Finding the number of layers that gives InS (P6_3/mmc) a chosen ionisation energy

This section looks for the number of layers that gives InS (P6_3/mmc) an ionisation energy of 5.83 eV, allowing a tolerance of 0.02 eV. The calculations were carried out with PBE+D3(BJ) in SIESTA. Only a fixed set of settings was available for the calculations, namely 1, 2, 3 and 4 layers, so the answer has to be one of these.

Starting at 1 layer gives a value of 6.25 eV. The first run used the setting at one end of the available range, and the value it gave was too high. This meant that only the settings on one side of it were left to try, so the next run used 2 layers, which gave 5.96 eV.

Moving in the same direction but further, to 3 layers, gives 5.83 eV. The run at 3 layers gives 5.83 eV, close enough to 5.83 eV, and the search stopped here after three runs.